How the biaxial strain in the (001) plane controls the strain normal to the plane of Hf4CN3 (C2/m)

The task is to find the biaxial strain in the (001) plane at which Hf4CN3 (C2/m) has a strain normal to the plane of -1.645 %, to within 0.200 %, using calculations with PBE in VASP. For this task, the runs have been set up at -3, -1.5, +1.5 and +3 % and at no other settings.

As a starting point we take -3 %, and the result is 1.935 %. Our current result is too high, and we know that a crystal that is stretched in a plane usually gets thinner across it. This tells us which side of the range to search, and the next run, with +1.5 %, gives -0.825 %.

Fitting a straight line through the last two runs, we expect the target at about +2.8 %, so the next run is at +3 %, the nearest possible setting. It gives -1.560 %. Since the value now falls within the tolerance, no further runs are needed, and the search finishes after three runs.